**Search over thickness of a film with (100) faces for a given density of states near the Fermi level of YAg2 (I4/mmm)**

The question is which thickness of a film with (100) faces brings the density of states near the Fermi level of YAg2 (I4/mmm) to 0.664 states/eV per atom, with a tolerance of 0.020 states/eV per atom. It is answered with LDA calculations in Quantum ESPRESSO 7.5. The available settings are limited to 3.6, 5.4, 7.3 and 9.1 Å.

The initial run is at 5.4 Å. It gives 0.806 states/eV per atom. The result lies above the target. With only one run the trend is unknown, so 9.1 Å is tried next and gives 0.579 states/eV per atom. Runs at 5.4 Å and 9.1 Å lie on either side of the target, so 7.3 Å is tried in between, giving 0.656 states/eV per atom. The result lies close enough to the target of 0.664 states/eV per atom, so no further run is needed.